We want to find the strain along [001] under uniaxial stress at which the minimum direct gap of Al2In4SbP5 (Pm) comes to 0.40 eV, to within 0.01 eV, and use PBEsol calculations in VASP for this purpose. We cannot choose the setting freely, because runs are possible only at -4.5, -3, -1.5 and 0 %.

At 0 %, the starting point, the result is 0.27 eV. Since the first run, made at the end of the range, gave a value that was too low, every setting that could raise it lies on the same side. We take -1.5 % next and find 0.35 eV. Drawing a straight line through the last two results, we expect the target near -2.4 %. We run the closest available setting, -3 %, and obtain 0.40 eV. This is within the tolerance of the target, so the search ends here.

The following table summarises the runs made, keeping the order in which they were done.

```
strain (%)  minimum direct gap (eV)
0                              0.27
-1.5                           0.35
-3                             0.40
```